**Setting the volume per atom of YInN2 (P4/mmm) by adjusting the strain along [110] under uniaxial stress**

Using PBE in VASP, I searched for the strain along [110] under uniaxial stress at which YInN2 (P4/mmm) has a volume per atom of 13.97 Å³, within 0.01 Å³. Runs were only possible at -2, -1, 0, +1 and +2 %, so the answer is limited to those points.

I began at 0 % and got 14.04 Å³.

Here the physics helps: stretching a crystal usually gives it more volume. With the current value too high, the search moves to −2 %, giving 13.91 Å³.

The last two results, joined by a straight line, hit the target at roughly −1.1 %. So next is −1 %, giving 13.97 Å³.

With that, the target is met within tolerance and no further runs are needed.